Finding a desired Debye temperature among crystals of space group R-3m

Target: a Debye temperature of 314.0 K, within 20.0 K. Candidates: 9 crystals of space group R-3m. Method: PBEsol in Quantum ESPRESSO, one candidate per run. The volume per atom of the candidates, from earlier calculations, is listed below.

```json
[
  {"candidate": "LiScS2", "volume per atom (Å³)": 17.25},
  {"candidate": "NaInF4", "volume per atom (Å³)": 12.79},
  {"candidate": "RbScSe2", "volume per atom (Å³)": 26.58},
  {"candidate": "NaCoO2", "volume per atom (Å³)": 9.31},
  {"candidate": "K4SeS", "volume per atom (Å³)": 34.42},
  {"candidate": "ZrV2B6", "volume per atom (Å³)": 8.55},
  {"candidate": "NaTlO2", "volume per atom (Å³)": 13.49},
  {"candidate": "KRhO2", "volume per atom (Å³)": 12.34},
  {"candidate": "ScInS2", "volume per atom (Å³)": 21.54}
]
```

The choice follows a trend from earlier results for crystals of space group R-3m: where the volume per atom is larger, the Debye temperature is mostly lower. First, LiScS2: the Debye temperature is 482.9 K. Too high, so a crystal with a larger volume per atom is tried: RbScSe2, at 26.58 Å³, which gives 269.3 K. A straight line gives about 24.63 Å³ for the volume per atom. Among the remaining crystals, ScInS2 (21.54 Å³) is nearest. The result is 322.2 K. This crystal is the one sought, and the search stops.